Adjustment of pressure to reach a set band gap for SnO (Pmn2_1)

The question was at which pressure the band gap of SnO (Pmn2_1) would be 1.27 eV, with a tolerance of 0.01 eV. It was answered by runs with rVV10 in the unnamed plane-wave code. Calculations could be carried out only at 0, 1, 2 and 3 GPa.

The run at 0 GPa came first and gave 1.44 eV. The value from the first run was too high, and that run had already used a setting at the limit of the range. This left settings on one side only. The run with 2 GPa gave 1.27 eV. With this value inside the tolerance, the search was complete after two runs.